**Adjusting pressure to reach a set band gap in GaAlN2 (P3m1)**

At which pressure would the band gap of GaAlN2 (P3m1) come to 3.071 eV, within 0.010 eV? This was determined by WC calculations in GPAW. Structural relaxation had been done earlier with PBEsol, and those structures were used as input. The workflow allowed runs at 0, 2.5, 5 and 7.5 GPa and at no other settings.

The first run, at 0 GPa, gave 2.820 eV.

The first run sat at one end of the range of settings and fell short of the target. With settings left on one side only, 2.5 GPa was chosen next. It gave 2.909 eV.

From the last two runs, a linear estimate placed the target near 7.1 GPa. The nearest available setting, 7.5 GPa, gave 3.074 eV.

The tolerance was met at this point, and the search ended.